At which strain along the line at right angles to a shortest lattice vector under uniaxial stress does the minimum direct gap of SnO2 (single layer) reach 3.075 eV, within 0.010 eV? Calculations with PBE in VASP answer this. Only the settings -1, 0, +1 and +2 % are available for calculation.

A first calculation at -1 % yields 3.200 eV.

No setting lies past the first one, and that first run gives a value that is too high. The search therefore turns to the remaining side and tries 0 %, which produces 3.151 eV.

A linear estimate places the target around +1.6 %. We take the nearest setting, +2 %, and obtain 3.009 eV.

Fitting a straight line to the last two runs, we expect the target at about +1.1 %. The run at +1 %, the nearest setting, returns 3.081 eV.

The value falls inside the tolerance around the target, which ends the search after four runs.

For reference, the table gathers all of these runs in the order they happened.

<table>
<tr><th>strain (%)</th><th>minimum direct gap (eV)</th></tr>
<tr><td>-1</td><td>3.200</td></tr>
<tr><td>0</td><td>3.151</td></tr>
<tr><td>2</td><td>3.009</td></tr>
<tr><td>1</td><td>3.081</td></tr>
</table>